Matching a target band gap within a set of crystals that contain magnesium

We searched 10 crystals that contain magnesium for a band gap of 2.2 eV (within 0.1 eV). The band gap of each candidate was computed in turn with HSE06 in VASP. Structural relaxation was carried out separately, with PBEsol, ahead of these calculations.

Below, the candidates are listed together with their known mean atomic mass.

```
candidate   structure  mean atomic mass (u)
CaMgC2O6          R-3                 18.44
Mg6SiO8        P6_3mc                 20.13
MgCd3Se2S2       Amm2                 72.95
MgCd5Se3S3       P3m1                 76.62
MgZn3O4          Amm2                 35.56
MgZnO2         Pmc2_1                 30.42
MgZn3Ge2O8       R-3m                 35.26
MgCd3SeS3        P3m1                 67.09
MgCdSnO3         P3m1                 50.57
MgGeO3            R32                 28.99
```

For crystals that contain magnesium, earlier results indicate that the band gap is mostly smaller where the mean atomic mass is higher. We rely on this when choosing candidates.

The search starts with MgCd5Se3S3, which gives 1.8 eV. To bring the result up, we pick a crystal with a lower mean atomic mass, namely MgCd3SeS3 (67.09 u), and obtain 2.1 eV. The result falls within the tolerance, so this is the crystal the search was after.